## NbMo (Cmmm): which thickness of a film with (010) faces gave the density of states near the Fermi level we were after

We used SIESTA with PBE to work out which thickness of a film with (010) faces gave NbMo (Cmmm) a density of states near the Fermi level of 0.76 states/eV per atom, allowing 0.01 states/eV per atom either way. The geometries came from an earlier relaxation with PBEsol. Only the settings 4.5, 9.1, 13.6 and 18.2 Å are admissible for the calculations.

At 9.1 Å, the starting point, the calculation gave 0.89 states/eV per atom. Since the result was too high and one run said nothing about the direction, the next run went at 13.6 Å. It came out at 0.79 states/eV per atom. Since the last step had not gone far enough, we went on past it to 18.2 Å. That gave 0.76 states/eV per atom. That landed within the tolerance, which ended the search.